Search among crystals of three elements for a crystal with a specified elastic constant C11

From 8 crystals of three elements, a crystal with an elastic constant C11 of 419.21 GPa, within 10.00 GPa, was sought. Each candidate was calculated individually with MACE-MPA-0+D3(BJ) in MACE.

The mean nearest-neighbour distance of each candidate, known from earlier calculations, is listed below.

| candidate | mean nearest-neighbour distance (Å) |
|---|---|
| ZnSnTe2 (R3m) | 2.69 |
| SnCO4 (I-4) | 1.50 |
| ZnPb3O4 (P4mm) | 2.23 |
| AlBN2 (P3m1) | 1.63 |
| ZnSnSe2 (R3m) | 2.55 |
| K4IrO4 (I4/m) | 2.23 |
| SiBiTe3 (P-31m) | 2.61 |
| ZrHf3O8 (R-3m) | 2.18 |

Earlier results for crystals of three elements showed that those with a larger mean nearest-neighbour distance mostly had a lower elastic constant C11. This guided the choice of candidates.

1. Starting with SiBiTe3, we obtained 64.00 GPa.
2. The value was below the target. A crystal with a smaller mean nearest-neighbour distance, AlBN2 at 1.63 Å, was calculated next and yielded 413.66 GPa.

This value agreed with the target of 419.21 GPa within the tolerance, and the crystal was taken as the one sought.